**Finding the biaxial strain in the (001) plane that gives GaAlN2 (P-4m2) its target minimum optical phonon frequency**

We want the biaxial strain in the (001) plane at which the minimum optical phonon frequency of GaAlN2 (P-4m2) comes to 251.20 cm⁻¹, give or take 0.60 cm⁻¹. Calculations with PBEsol in the unnamed plane-wave code should tell us. The choice is restricted to the settings we can actually run, which are -2, -1, 0, +1 and +2 %.

The first run, at -1 %, gives 248.58 cm⁻¹.

Since the result is too low and a single run gives no direction, we add a run at 0 %, which gives 251.59 cm⁻¹. That result is within the tolerance, which wraps up the search after two runs.